13 crystals of space group Imm2 are candidates. Target Young's modulus: 236 GPa, within 10 GPa. Each is calculated in turn with SevenNet-0 in SevenNet. From earlier calculations, the candidates have the following volumes per atom.

```
candidate,volume per atom (Å³)
TaNb5As2P4,16.8
Zn4Cd3O7,14.2
Nb2CO,11.5
Hf2Ti2NbC5,11.4
Ga3SbAsP,24.4
Al3SbAsP,24.3
Ti4WCN4,9.8
In3Sb2P,33.0
HfTi2Ni3Sn3,18.1
AlGa2P2N,17.4
In3SbAsP,30.6
ScTa2AlO8,11.4
Si4Ge5Pb,24.0
```

For crystals of space group Imm2, earlier results link a larger volume per atom mostly to a lower Young's modulus, which guides the next choice.

Start with TaNb5As2P4. Its Young's modulus is 167 GPa. That is too low, so the next candidate has a smaller volume per atom: Nb2CO, with 11.5 Å³. It gives 230 GPa. That meets the target. The search ends with this crystal after two runs.